### Controlling the band gap of Ba2HfTiO6 (P4mm) through the pressure

Calculations with PBEsol in GPAW 26.7.0 were used to establish the pressure at which Ba2HfTiO6 (P4mm) attained a band gap of 2.49 eV, with a tolerance of 0.01 eV. The grid of settings comprised 0, 5, 10 and 20 GPa only.

The initial setting was 0 GPa, giving 2.44 eV. A value that was too low came from the first run, which used an extreme setting. The remaining settings all lay on one side, so 5 GPa was taken next, with a result of 2.49 eV. The value was within the tolerance, and the search was complete after two runs.